The goal is to find, among 9 crystals of space group Pm, a crystal whose minimum direct gap is 4.18 eV to within 0.07 eV. The minimum direct gap was computed with vdW-DF-C09 in SIESTA 5.4.2, candidate by candidate. The atomic positions and cells were relaxed with PBEsol first, and the calculations here were run on those structures. The mean atomic mass is already known for every candidate:

| candidate | mean atomic mass (u) |
|---|---|
| Si5GeN8 | 23 |
| TaNbV2O10 | 38 |
| Al8SbAs7 | 54 |
| HfSi5N8 | 31 |
| TaNbSb2O10 | 48 |
| Ga5In3N8 | 50 |
| ZrSi5N8 | 25 |
| Ga5In3P8 | 59 |
| Ga3AlN4 | 37 |

Looking at earlier results for crystals of space group Pm, those with a higher mean atomic mass tend to have a smaller minimum direct gap. I used that to pick candidates.

1. First up: TaNbSb2O10, with a minimum direct gap of 1.37 eV.
2. That's below the target. Next is Si5GeN8, whose mean atomic mass is lower at 23 u, and it gives 4.16 eV.

It's within the tolerance, so this is the one. Total: two runs.